### Searching among films that contain oxygen for a crystal with a set ionisation energy

Which of 13 films that contain oxygen has an ionisation energy of 6.738 eV, within 0.100 eV? I calculate the ionisation energy with LDA in CP2K, one candidate at a time. The mean nearest-neighbour distance of each candidate is known from earlier calculations and is listed below.

```json
[
  {"candidate": "Al2O3(100)", "crystal structure": "C2/m", "film": "17.4 Å", "mean nearest-neighbour distance (Å)": 1.772},
  {"candidate": "ZrO2(100)", "crystal structure": "P4_2/nmc", "film": "9.0 Å", "mean nearest-neighbour distance (Å)": 2.044},
  {"candidate": "Zr3Si3Se4O8(001)", "crystal structure": "–", "film": "8 Å, Se at the surface", "mean nearest-neighbour distance (Å)": 1.865},
  {"candidate": "ZnO(110)", "crystal structure": "zinc blende", "film": "8.0 Å", "mean nearest-neighbour distance (Å)": 1.901},
  {"candidate": "Y2O3(11-20)", "crystal structure": "P-3m1", "film": "5.5 Å", "mean nearest-neighbour distance (Å)": 2.154},
  {"candidate": "LaAlO3(100)", "crystal structure": "I4/mcm", "film": "5.4 Å", "mean nearest-neighbour distance (Å)": 1.926},
  {"candidate": "MgSnO3(0001)", "crystal structure": "R-3", "film": "18.8 Å", "mean nearest-neighbour distance (Å)": 2.000},
  {"candidate": "SnSO(001)", "crystal structure": "P2_13", "film": "5.7 Å", "mean nearest-neighbour distance (Å)": 2.144},
  {"candidate": "ZrSiO4(001)", "crystal structure": "–", "film": "8 Å, O at the surface", "mean nearest-neighbour distance (Å)": 1.727},
  {"candidate": "GeO2(001)", "crystal structure": "rutile", "film": "4.3 Å", "mean nearest-neighbour distance (Å)": 1.756},
  {"candidate": "K3S2Cl3O7(010)", "crystal structure": "–", "film": "8 Å, S at the surface", "mean nearest-neighbour distance (Å)": 1.794},
  {"candidate": "TiO2(110)", "crystal structure": "rutile", "film": "16.2 Å", "mean nearest-neighbour distance (Å)": 1.875},
  {"candidate": "VAlO4(100)", "crystal structure": "I-4m2", "film": "5.5 Å", "mean nearest-neighbour distance (Å)": 1.750}
]
```

Earlier results for films that contain oxygen show that those with a larger mean nearest-neighbour distance mostly have a smaller value of ionisation energy. I use this to choose the next candidate.

The search begins with GeO2(001). Its ionisation energy is 7.046 eV. Too high, so I move to a larger mean nearest-neighbour distance and pick K3S2Cl3O7(010) (1.794 Å). The result is 6.091 eV. Drawing a straight line through the last two points, I expect the target near a mean nearest-neighbour distance of 1.768 Å. I take Al2O3(100), at 1.772 Å the nearest one left, and get 7.045 eV. I did not find a suitable crystal. Based on the results and the guiding rule, the target of 6.738 eV calls for a mean nearest-neighbour distance between 1.772 Å and 1.794 Å, and the candidates not yet computed all lie outside that range. Over three runs, the closest result was for Al2O3(100), with 7.045 eV.